This section looks for the pressure that gives LiInPI (R3m) a minimum direct gap of 1.048 eV, within 0.007 eV. All runs use PBE+D3(BJ) in Quantum ESPRESSO 7.5. Before these calculations, all structures were relaxed with PBEsol. Calculations are available only at 0, 0.5, 1 and 2 GPa.

At 0 GPa, the first run gives 1.068 eV.

The first run used an extreme setting. Its value was too high. Only settings on one side remain. The next run uses 0.5 GPa. It gives 1.032 eV. Between 0 GPa and 0.5 GPa there is no further setting. Their results enclose the target of 1.048 eV. Neither lies within the tolerance. 0.5 GPa is closest, with 1.032 eV. The target would be reached at about 0.28 GPa on a straight line.